Target: a band gap of 1.65 eV, within 0.04 eV. Candidates: 9 crystals that contain mercury. Each is calculated in turn with GLLB-SC, using GPAW. Structures had been relaxed with r2SCAN before these calculations. For all candidates, the mean atomic mass is already available:

| candidate | structure | mean atomic mass (u) |
|---|---|---|
| Zn3HgSe4 | P3m1 | 89.1 |
| Zn3HgTe4 | P3m1 | 113.4 |
| HgP4 | P2_1/c | 64.9 |
| Zn7HgTe8 | Pm | 104.9 |
| Cd5HgS6 | P3m1 | 79.6 |
| Zn3HgS4 | P3m1 | 65.6 |
| CaZnHgS3 | P3m1 | 67.0 |
| CaHgF4 | P4/nmm | 52.8 |
| MgCd2HgS4 | P3m1 | 72.2 |

In earlier results for crystals that contain mercury, mean atomic masses and band gaps mostly move in opposite directions. A higher mean atomic mass thus suggests a smaller band gap.

The first candidate is MgCd2HgS4. Its band gap comes out as 1.86 eV. To lower the result, the next crystal has a higher mean atomic mass: Cd5HgS6, 79.6 u, giving 1.65 eV. That is the crystal we were looking for, found after two runs.